Here the search is over 10 crystals of space group P-6m2 for a longitudinal speed of sound of 8.368 km/s, allowing 0.100 km/s. The calculations are done one at a time with PET-OMat-S in UPET. The table below lists the mean atomic mass of each candidate, which is known in advance.

```
candidate   mean atomic mass (u)
Co2SbP                     67.65
Cr3Ge2                     60.25
Zr5HfN6                    59.89
Co2Ni2SiGe                 55.99
Ti4AlSiC2                  33.82
CoNiRu2                    79.94
Li6SeC                     16.58
LaLuO3                     72.38
Ti6CrSiC4                  34.61
TiMo2N3                    46.96
```

Earlier results show that, for crystals of space group P-6m2, those with a higher mean atomic mass mostly have a lower longitudinal speed of sound. The choice of candidates follows this.

I started with Zr5HfN6, whose longitudinal speed of sound comes out as 7.152 km/s.

Too low, so the next choice is TiMo2N3, whose mean atomic mass is lower at 46.96 u. The result is 8.393 km/s.

So this is the one, and the search ends after two runs.